PBEsol calculations in VASP 6.6.1, one candidate at a time, are used to find which of 13 crystals of space group P6_3/mmc that contain oxygen has a minimum direct gap of 3.680 eV to within 0.100 eV. The table lists the formation energy of each candidate, taken from earlier calculations.

```json
[
  {"candidate": "InAgO2", "formation energy (eV/atom)": -1.1073},
  {"candidate": "AlInO3", "formation energy (eV/atom)": -2.3787},
  {"candidate": "YGaO3", "formation energy (eV/atom)": -2.8351},
  {"candidate": "YCuO2", "formation energy (eV/atom)": -2.4508},
  {"candidate": "KMgBO3", "formation energy (eV/atom)": -2.4527},
  {"candidate": "NaTaO2", "formation energy (eV/atom)": -2.3196},
  {"candidate": "ScAlCd4O7", "formation energy (eV/atom)": -1.8516},
  {"candidate": "YAuO2", "formation energy (eV/atom)": -2.3053},
  {"candidate": "YInCd2O5", "formation energy (eV/atom)": -1.9250},
  {"candidate": "AlCuO2", "formation energy (eV/atom)": -2.1566},
  {"candidate": "YAgO2", "formation energy (eV/atom)": -2.3482},
  {"candidate": "Zn4AlGaO7", "formation energy (eV/atom)": -1.8700},
  {"candidate": "Ba3CaTa2O9", "formation energy (eV/atom)": -3.1339}
]
```

Among crystals of space group P6_3/mmc that contain oxygen, a higher formation energy has mostly gone with a smaller minimum direct gap in earlier results. The search uses this to pick candidates. Run 1, YAgO2: 2.855 eV. To bring the value up, YGaO3 is chosen for its lower formation energy (-2.8351 eV/atom). Result: 2.952 eV. The result is too low. Moving to a lower formation energy, Ba3CaTa2O9 at -3.1339 eV/atom gives 3.652 eV. The search ends with Ba3CaTa2O9 at 3.652 eV. Target 3.680 eV, three runs in total.